**The minimum optical phonon frequency of crystals that contain indium and the search for a target value**

The question is which of 9 crystals that contain indium reaches a minimum optical phonon frequency of 75 cm⁻¹, to within 1 cm⁻¹. Each candidate is calculated in turn using r2SCAN+D4 in VASP 6.6.1.

Earlier calculations give the following values of mean nearest-neighbour distance for the candidates.

```
candidate        mean nearest-neighbour distance (Å)
GaInSb2 (P3m1)                                 2.699
InB3Sb4 (P-43m)                                2.397
GaInSb2 (P-4m2)                                2.707
AlInP2 (P3m1)                                  2.407
In2AsP (P3m1)                                  2.574
InP (wurtzite)                                 2.546
InAs (wurtzite)                                2.634
GaInAs2 (P-4m2)                                2.508
In2AsP (P-4m2)                                 2.578
```

The choice was guided by earlier results for crystals that contain indium, among which those with a larger mean nearest-neighbour distance mostly have a lower minimum optical phonon frequency.

1. For the first candidate, InAs, the result is 40 cm⁻¹.
2. The value lies below the target. The next candidate, InB3Sb4, has a smaller mean nearest-neighbour distance of 2.397 Å and gives 75 cm⁻¹.

This crystal is therefore the one the search was looking for.